### Selecting from crystals that contain selenium by elastic constant C13

Goal: among 12 crystals that contain selenium, find one with an elastic constant C13 of 36.54 GPa within 2.00 GPa. Each candidate is calculated in turn with PET-OMat-S using UPET.

Known values of the mean nearest-neighbour distance, from earlier calculations, for each candidate:

| candidate | structure | mean nearest-neighbour distance (Å) |
|---|---|---|
| Zn4CdSe3S2 | I-4m2 | 2.444 |
| SnPb2Se3 | P-3m1 | 3.069 |
| BaAg2Se2 | I4/mmm | 2.928 |
| Cu8Se3S5 | P3m1 | 2.266 |
| Cd3SeS2 | P3m1 | 2.588 |
| Mn2GaAgSe4 | I-42m | 2.506 |
| CdCuAgSiSe4 | I-4 | 2.430 |
| K6SeS2 | I4/mmm | 3.261 |
| TaSe4 | P4/mcc | 2.628 |
| MgPb2Se2S | P-3m1 | 2.896 |
| KGdIr2Se6 | P4/mmm | 2.658 |
| SnSe2 | I-42d | 2.577 |

Among crystals that contain selenium, earlier results show that a larger mean nearest-neighbour distance mostly goes with a lower elastic constant C13, and the choice follows this.

Starting with MgPb2Se2S gives 40.39 GPa. Since the result exceeds the target, SnPb2Se3 follows, with a larger mean nearest-neighbour distance of 3.069 Å, and yields 36.02 GPa. This crystal is the one sought, matching 36.54 GPa. The search ends after two runs.